To find a crystal among 16 crystals that contain indium whose band gap equals 1.329 eV within 0.100 eV, we calculated the band gap candidate by candidate using HSE06 in VASP. All calculations were performed on structures that had previously been relaxed with PBEsol.

Each candidate's mean atomic mass was known beforehand and is given in the table below.

| candidate | structure | mean atomic mass (u) |
|---|---|---|
| YSc2In3N6 | P3m1 | 50.6 |
| AlGa3In2Sb3As3 | P1 | 88.0 |
| Sc3Al2InN6 | P3m1 | 32.3 |
| AlIn5Sb6 | P-4m2 | 111.0 |
| Ga2InSb2As | P3m1 | 95.5 |
| GaInTe5 | I-4 | 117.5 |
| Sc2Al2GaInN6 | C2 | 34.4 |
| In2SbAs | F-43m | 106.6 |
| AlIn2Sb3 | I-4m2 | 103.7 |
| In7As6P | R3 | 91.7 |
| AgInTe2 | I-42d | 119.5 |
| AlIn3O6 | R3 | 46.7 |
| Cs2AlInBr2Cl4 | I4/mmm | 70.9 |
| AlGaIn2As3P | Pmm2 | 72.8 |
| GaIn7N8 | P3m1 | 61.6 |
| ScIn2N3 | P3m1 | 52.8 |

Among crystals that contain indium, earlier results indicate that a higher mean atomic mass is mostly accompanied by a smaller band gap. This relation was used to select the next candidate.

The first candidate, AlIn3O6, gives a band gap of 3.374 eV.

The value exceeds the target, and we therefore selected AlIn2Sb3, whose mean atomic mass of 103.7 u is higher. Its calculation gives 0.996 eV.

Going by a linear estimate through the last two results, the target lies at a mean atomic mass near 95.7 u. Among the remaining crystals, Ga2InSb2As is closest with 95.5 u, and it gives 0.607 eV.

The result for Ga2InSb2As did not follow the expected trend and moved away from the target, a reminder that the mean atomic mass is not all that matters. The search went on from there. As the value lies below the target, the search continued with AlGaIn2As3P, which has a lower mean atomic mass of 72.8 u and gives 1.369 eV.

Its value matches the target of 1.329 eV within the tolerance, so this is the crystal that was sought.